The aim is to find the biaxial strain in the (001) plane at which the volume per atom of PtS (P4_2/mmc) reaches 18.65 Å³, within 0.02 Å³. Calculations with PBEsol in the unnamed plane-wave code are used to answer this. The choice is limited to -0.75, 0, +0.75 and +1.5 %, because runs were possible only at these settings.

A first run at 0 % results in 18.32 Å³. Up to this point the value was too low. It is known that stretching a crystal usually gives it more volume, so the search moved to +1.5 % and obtained 18.64 Å³. The difference from the target is within the tolerance, and the search was complete after two runs.